# Crystals of four elements screened for a given band gap

The aim was to find which of 10 crystals of four elements had a band gap of 0.67 eV, within 0.06 eV. The band gap was calculated for one candidate at a time with GLLB-SC in GPAW 26.7.0. These calculations used structures relaxed previously with PBE+D3(BJ). The mean atomic mass of each candidate was already known and is listed below.

| candidate | structure | mean atomic mass (u) |
|---|---|---|
| Bi2Sb2Se3S3 | R3m | 99 |
| Bi3SbTe4Se2 | Cm | 142 |
| ZrTiN2Cl2 | Pmm2 | 40 |
| YInSe2S | R3m | 79 |
| ZrHf3Se4S4 | P3m1 | 89 |
| CuBiSbCl | P3m1 | 107 |
| ScNbP2Br2 | Pm | 60 |
| ZrHfSn2S8 | P3m1 | 64 |
| Sb4Te4SeS | Cm | 111 |
| Ga2In6Se5S3 | P3m1 | 82 |

Earlier results for crystals of four elements showed that those with a higher mean atomic mass mostly had a smaller band gap. This guided the choice of candidates.

1. The calculation for YInSe2S, taken first, gave 2.35 eV.
2. Being too high, the result pointed to a higher mean atomic mass. Bi3SbTe4Se2 (142 u) was calculated next and gave 0.67 eV.

This was the crystal that was sought, and the search stopped after two runs.